# Tuning the transverse strain of ZrTi2N3 (P-3m1) by strain along [0001] under uniaxial stress

Find the strain along [0001] under uniaxial stress at which ZrTi2N3 (P-3m1) has a transverse strain of -0.34 %, within 0.04 %. The runs use PBE in ABINIT. The search is restricted to -1.5, -0.75, +0.75 and +1.5 %, since no other settings can be run.

A first run at +0.75 % yields -0.22 %.

With the value too high and given that a crystal that is stretched in one direction usually shrinks across it, the search moves to +1.5 %. Result: -0.44 %.

Result: no setting found. The neighbours +0.75 % and +1.5 % bracket -0.34 %, both outside the tolerance, and +1.5 % comes closer, at -0.44 %. Interpolating linearly, -0.34 % would be reached at about +1.16 %.